Locating a required volume per atom among crystals with the rock-salt structure

Target: a volume per atom of 12.26 Å³ ± 1.00 Å³. Candidates: 11 crystals with the rock-salt structure. Method: AM05, SIESTA 5.4.2, one candidate per run.

Known mean atomic mass of the candidates:

```
candidate  mean atomic mass (u)
VH                           26
NaF                          21
PbS                         120
CsF                          76
PbTe                        167
LaSb                        130
LaTe                        133
KI                           83
InN                          64
CsBr                        106
CrC                          32
```

For crystals with the rock-salt structure, previous results show that the volume per atom is mostly larger where the mean atomic mass is higher. The next candidate is chosen with this in mind.

Candidate 1: LaTe. Result: 32.89 Å³. The result exceeds the target. The next candidate therefore has a lower mean atomic mass: CsF (76 u), which gives 27.52 Å³. Above target. Next: VH, lower mean atomic mass (26 u). Result: 7.45 Å³. A straight line through the last two results puts the target at a mean atomic mass of about 38 u. Of the remaining candidates, CrC (32 u) comes nearest, and it gives 8.17 Å³. Since the value lies below the target, InN is chosen for its higher mean atomic mass of 64 u. Its result is 12.82 Å³. The result matches the target of 12.26 Å³, so this crystal is the one looked for, found after five runs.